The task is to find the thickness of a film with (100) faces that puts the band gap of GeO2 (rutile) at 2.270 eV, with a tolerance of 0.020 eV. We calculate with PBE+D3(BJ), using VASP. Structure relaxation was done separately, with PBEsol. The available settings are 6.6, 8.9, 11.1 and 13.3 Å. There are no runs at any other setting.

Starting point: 13.3 Å, which gives 2.035 eV. Too low at an extreme setting means the search can only move one way. The next run uses 8.9 Å and returns 2.270 eV. Inside the tolerance. The search finishes after two runs.